Among 14 crystals that contain oxygen, one is sought whose refractive index equals 2.67 within 0.05. The candidates are calculated one after the other with PBEsol in VASP 6.6.1. For each candidate, the band gap has already been calculated. The values are as follows.

| candidate | band gap (eV) |
|---|---|
| Si2SnO6 (C2) | 3.32 |
| Zr3TiO8 (I-42m) | 3.38 |
| HfGeO3 (cubic perovskite) | 1.46 |
| Ti3SiO8 (Immm) | 1.52 |
| LaAgO2 (P6_3/mmc) | 2.98 |
| HfTi3O8 (I-42m) | 2.49 |
| TaAsO4 (Pc) | 2.63 |
| Rb2MgC2O6 (R-3m) | 4.15 |
| SiGeP2O (Cc) | 1.05 |
| B3SbO6 (C2) | 3.86 |
| LiScO2 (P6_3/mmc) | 3.74 |
| LuYV2O8 (I-4m2) | 2.88 |
| Yb2Ti2O7 (Fd-3m) | 2.60 |
| ZnBeO2 (C2/m) | 2.35 |

Among crystals that contain oxygen, the refractive index has in earlier results mostly fallen as the band gap rises, and the search is guided accordingly.

1. The first candidate is Zr3TiO8, whose refractive index comes out as 2.41.
2. To raise the result, the search moves to a smaller band gap: LaAgO2, with 2.98 eV, gives 2.22.
3. The rule of thumb fails for LaAgO2, whose result moved away from the target. The band gap is thus not decisive on its own, and further candidates are calculated. As the value falls short of the target, the next candidate should have a smaller band gap. This is ZnBeO2, at 2.35 eV, which gives 1.97.
4. The result for ZnBeO2 moved away from the target, contrary to the rule of thumb. The band gap is therefore not all that determines the result. The search continues. As the value falls short of the target, the next candidate should have a smaller band gap. This is SiGeP2O, at 1.05 eV, which gives 3.02.
5. The last two results, joined by a straight line, point to a band gap of about 1.48 eV. The nearest candidate left is HfGeO3 (1.46 eV), which gives 2.87.
6. The value is too high. Taking Ti3SiO8 next, whose band gap is 1.52 eV and thus larger, gives 2.64.

This crystal therefore satisfies the condition, and the search ends after six runs.